The search covers 10 crystals of space group P3m1. The goal is an elastic constant C44 within 1.00 GPa of 14.16 GPa, computed with PET-OMat-S in UPET for one candidate after another. From earlier calculations, the candidates have the following mean nearest-neighbour distances:

| candidate | mean nearest-neighbour distance (Å) |
|---|---|
| TaWN | 2.19 |
| Be2CdHgTe4 | 2.56 |
| CdHgS2 | 2.58 |
| In3BSbP3 | 2.45 |
| Fe3Ni2Rh | 2.46 |
| InAgAu4Sn6 | 2.87 |
| HfTiTa2Nb2C6 | 2.23 |
| TaNbW | 2.76 |
| Hg4Te2SeS | 2.73 |
| Zn6Se5S | 2.45 |

Among crystals of space group P3m1, a larger mean nearest-neighbour distance has mostly gone with a lower elastic constant C44 in earlier results, and the search uses this.

The first candidate is Be2CdHgTe4, with an elastic constant C44 of 15.56 GPa. The value is too high. Moving to a larger mean nearest-neighbour distance, we take CdHgS2, whose mean nearest-neighbour distance is 2.58 Å, and obtain 14.34 GPa. The result meets the target, so this crystal ends the search.